### Search for the share of O replaced by As that gives SnO2 (rutile) the wanted gap between filled and empty levels

Using the unnamed code with r2SCAN+D3(BJ), a series of runs for SnO2 (rutile) was made to locate the share of O replaced by As that gives a gap between filled and empty levels of 0.01 eV to within 0.09 eV. Runs are restricted to 0, 3.12, 6.25 and 12.5 %.

The first run, at 0 %, gives 1.84 eV. At the outermost setting the value already exceeded the target, which leaves settings on one side only. Of these, 6.25 % is run next, with a result of 0.37 eV. Still short of the target, the search continues further on at 12.5 %, where the result is 0.00 eV. That is close enough to 0.01 eV, and the search concludes after three runs. An interpolation between the runs places the exact value of 0.01 eV at roughly 12.33 %.

In the table that follows, each run mentioned above appears in the order in which it was performed.

| share replaced (%) | gap between filled and empty levels (eV) |
|---|---|
| 0 | 1.84 |
| 6.25 | 0.37 |
| 12.5 | 0.00 |